Here the search runs over 11 crystals that contain indium: the aim is an effective hole mass of 0.45 mₑ, within 0.06 mₑ, and each candidate is calculated on its own with PBE in CP2K 2026.2. Before any of these values were calculated, the structures were relaxed using PBEsol.

The table that follows sets out the band gap for each candidate, taken from earlier calculations.

| candidate | structure | band gap (eV) |
|---|---|---|
| Y6ScInN8 | P2/m | 0.5 |
| Sc2InB2N5 | R-3m | 0.5 |
| KInBrCl | P4mm | 2.6 |
| Sc2AlInN4 | R-3m | 1.4 |
| Al3InO6 | Cm | 3.2 |
| YInN2 | P-3m1 | 0.8 |
| ScAl2InO6 | I-42m | 1.8 |
| KInS2 | I-42d | 2.0 |
| AlGaInSb3 | Cm | 0.3 |
| Sc2AlInN4 | Cm | 1.3 |
| GaInSn2O6 | R3 | 0.9 |

The choice is guided by what earlier results show for crystals that contain indium: those with a larger band gap mostly also have a larger effective hole mass.

First up is KInBrCl: its effective hole mass comes out at 1.13 mₑ. Since the value is above the target, a crystal with a smaller band gap comes next. ScAl2InO6, whose band gap is 1.8 eV, yields 0.99 mₑ. To bring the value down, the next choice has a smaller band gap: Sc2AlInN4 (Cm), at 1.3 eV, giving 0.52 mₑ. The last result is too high. Going to a smaller band gap means GaInSn2O6, with 0.9 eV, and its result is 1.88 mₑ. Here the rule of thumb fails: the value for GaInSn2O6 moves away from the target, so the band gap cannot be all that matters. The search carries on. To bring the value down, the next choice has a smaller band gap: Y6ScInN8, at 0.5 eV, giving 0.44 mₑ. With that result, the search has found its crystal, after five runs.